The aim here is to find which of 11 crystals of two elements has a Fermi velocity of 1.2 ×10⁵ m/s within 0.3 ×10⁵ m/s, calculating the Fermi velocity with SOGGA in VASP for one candidate at a time.

Earlier calculations give the mean nearest-neighbour distance of every candidate, and these values are collected in the following table.

```
candidate	structure	mean nearest-neighbour distance (Å)
NiSe	NiAs type	2.45
PtS	zinc blende	2.30
CoO	rock salt	2.07
TiSi	Cmcm	2.45
PtS	rock salt	2.47
In2Pt	antifluorite	2.75
V3W	Fm-3m	2.60
CdO	rock salt	2.35
Nb3W	Fm-3m	2.79
MnSe	NiAs type	2.57
Nb3Mo	Fm-3m	2.79
```

Since earlier results for crystals of two elements mostly pair a larger mean nearest-neighbour distance with a higher Fermi velocity, candidates were chosen with this in mind. The first calculation, for MnSe, gives a Fermi velocity of 3.9 ×10⁵ m/s. To bring the value down, the search moves to a smaller mean nearest-neighbour distance and takes CdO (2.35 Å), which gives 2.3 ×10⁵ m/s. Since the result lies above the target, the next candidate has a smaller mean nearest-neighbour distance. It is PtS (zinc blende), at 2.30 Å, and it gives 6.2 ×10⁵ m/s. The result for PtS (zinc blende) moved away from the target, against the rule of thumb, so the mean nearest-neighbour distance is evidently not all that counts. The search goes on. Being too high, the result leads to CoO, a candidate with a smaller mean nearest-neighbour distance of 2.07 Å. Its calculation gives 1.3 ×10⁵ m/s. This crystal meets the target within the tolerance and ends the search.